Using VASP 6.6.1 with PBEsol, we locate the biaxial strain in the (001) plane at which Mg2ScTa (Pmm2) reaches a volume per atom of 20.59 Å³ to within 0.04 Å³. The available settings are limited to -2, -1, 0, +1 and +2 %.

We start at 0 % and obtain 20.12 Å³.

The current value is too low. Since stretching a crystal usually gives it more volume, the next run uses +2 % and gives 20.57 Å³. The result meets the target of 20.59 Å³ within the tolerance, so the search stops after two runs.